Question: at which biaxial strain in its plane does the film height of ZrBrN (single layer) reach 5.82 Å, within 0.01 Å? Calculations with LDA in VASP 6.6.1 answer it. Runs are available only at -2, -1, 0, +1 and +2 %.

Run 1 at 0 % gives 5.88 Å. The value is above the target. With one run the direction is not known, so the second run is at -2 %. Result: 5.98 Å. A linear estimate from the last two runs puts the target at about +1.2 %. The next run is at +1 %, the nearest setting. Result: 5.83 Å. This meets the target of 5.82 Å. No further runs.